**Volume per atom as a means of setting the pressure of MgTe (rock salt)**

At which volume per atom does the pressure of MgTe (rock salt) attain -4.5 GPa, within a tolerance of 0.3 GPa? This question is addressed by PBE calculations in VASP. The available runs are restricted to settings of 26.262, 26.341, 26.667, 29.266 and 30.143 Å³.

We begin at 26.667 Å³, which gives -0.1 GPa. The current value is too high. As a smaller volume means a higher pressure, the appropriate next setting is 30.143 Å³, for which the calculation returned -4.4 GPa. The result agrees with the target of -4.5 GPa within the tolerance, which concludes the search.